**The elastic constant C11 of crystals of space group Fd-3m: a search for a given value**

Which of 10 crystals of space group Fd-3m has an elastic constant C11 of 338.82 GPa, within 10.00 GPa, is examined here with PBE in VASP, the elastic constant C11 being calculated for one candidate at a time. The mean nearest-neighbour distance of each candidate, known from earlier calculations, is listed in the following table.

```
candidate  mean nearest-neighbour distance (Å)
Ba2Ta2O7                                2.1285
CO2                                     1.3743
Ga2Ge2O7                                1.9353
Sc2Ti2O7                                1.9992
CsAlS2                                  2.7151
SnS2                                    2.6019
SnSe2                                   2.7518
Sn3N4                                   2.1465
GeO2                                    1.7311
SiO2                                    1.6154
```

The choice of candidates was guided by earlier results for crystals of space group Fd-3m, according to which those with a larger mean nearest-neighbour distance mostly show a lower elastic constant C11.

Calculation of Ba2Ta2O7 as the first candidate yields 242.42 GPa.

The result lies below the target. Accordingly, GeO2, whose mean nearest-neighbour distance of 1.7311 Å is smaller, is calculated next and gives 128.77 GPa.

The rule of thumb is not borne out by GeO2, whose result lies further from the target. Factors other than the mean nearest-neighbour distance are evidently involved, and further candidates are calculated. To raise the result, a crystal with a smaller mean nearest-neighbour distance is selected: CO2 (1.3743 Å). Its calculation yields 334.18 GPa.

The target of 338.82 GPa is reached within the tolerance, and the search was completed after three runs with this crystal.